Among 13 films that contain aluminium, one with a work function of 4.57 eV to within 0.04 eV was sought. Candidates were calculated one at a time with PBEsol in GPAW.

Earlier calculations provide the mean nearest-neighbour distance of each candidate, as given in the table below.

\begin{tabular}{lrrr}
\hline
candidate & crystal structure & film & mean nearest-neighbour distance (Å) \\
\hline
Ti5Al3Si2(110) & – & 10 Å, Si at the surface & 2.7316 \\
Al3Sn(100) & I4/mmm & 6.4 Å & 2.9532 \\
LiAl3(111) & Cu3Au type & 4.6 Å & 2.8157 \\
Al2GaCu2(11-20) & P3m1 & 6.2 Å & 2.4820 \\
Mn2ZnAl(110) & P4/mmm & 3.8 Å & 2.5632 \\
Al6Ga(100) & C2/m & 9.4 Å & 2.7867 \\
Al4CuRu(101) & P4/mmm & 13.4 Å & 2.4700 \\
Al3GaTl(001) & – & 12 Å, Tl at the surface & 2.8260 \\
AlB2(10-11) & – & 12 Å, Al at the surface & 1.9064 \\
Ti2NbAl3(10-10) & P-3m1 & 11.7 Å & 2.6532 \\
AlGa(010) & Cm & 5.9 Å & 2.7531 \\
Al2CoRu(110) & P4/mmm & 8.2 Å & 2.4700 \\
TiAl(11-20) & WC type & 7.1 Å & 2.7235 \\
\hline
\end{tabular}

Since, for films that contain aluminium, a larger mean nearest-neighbour distance has mostly been found together with a smaller work function, this trend served as a guide for the choice.

To begin, Al6Ga(100) is taken, giving a work function of 4.07 eV.

Below target. Next is Al4CuRu(101), chosen for its smaller mean nearest-neighbour distance (2.4700 Å), with the result 4.33 eV.

Since the value is below the target, the next choice is AlB2(10-11), whose mean nearest-neighbour distance is smaller at 1.9064 Å. The result is 4.58 eV.

The search thus ends with this crystal, which meets the target within the tolerance.